Setting the minimum direct gap of Tl2SnAs2S6 (P-3) by biaxial strain in the (0001) plane

Which biaxial strain in the (0001) plane gives Tl2SnAs2S6 (P-3) a minimum direct gap of 0.925 eV? A deviation of up to 0.020 eV is accepted. The minimum direct gap is calculated with PBE in CP2K. All crystal structures had been relaxed with r2SCAN before these calculations. Runs are possible only at -2.4, -1.2, 0, +1.2 and +2.4 %.

A first calculation at -2.4 % gives 1.290 eV. The result is too high, and the first run sat at the edge of the range. So only one direction is left. Running 0 % gives 1.045 eV.

A straight line through the last two runs reaches the target near +1.2 %. The nearest available setting is +1.2 %, which gives 0.923 eV. The target is 0.925 eV, and this result lies within the tolerance. We stop here.